Question: what biaxial strain in the (001) plane gives LiLa2TaO6 (P2_1/c) a band gap of 3.943 eV, within 0.007 eV? Runs at several settings with PBEsol in VASP answer it. Possible runs are restricted to the settings -2, -1, 0, +1 and +2 %.

Starting at −1 %, the value comes out as 3.921 eV. The result lies below the target. To find the direction, a second point is calculated at 0 %. It gives 3.900 eV. From the last two results, a straight line meets the target at roughly −2.0 %. The run at −2 %, the closest available, gives 3.945 eV. This is within the tolerance, so the search stops here.